For CaF2 (fluorite), we search for the thickness of a film with (111) faces that yields a band gap of 6.592 eV within 0.006 eV, running WC calculations in Quantum ESPRESSO 7.5. The structures we use had previously been relaxed with a different method, PBE. We restrict the runs to 6.4, 9.6, 12.7 and 15.9 Å, and no intermediate settings are computed.

We begin at 9.6 Å and obtain 6.651 eV.
This is too high, and a single run does not show which way to go, so a second run follows at 12.7 Å. It gives 6.687 eV.
The result moves away from the target. We turn to the other side, at 6.4 Å, and obtain 6.593 eV.
With this result inside the tolerance, the search concludes.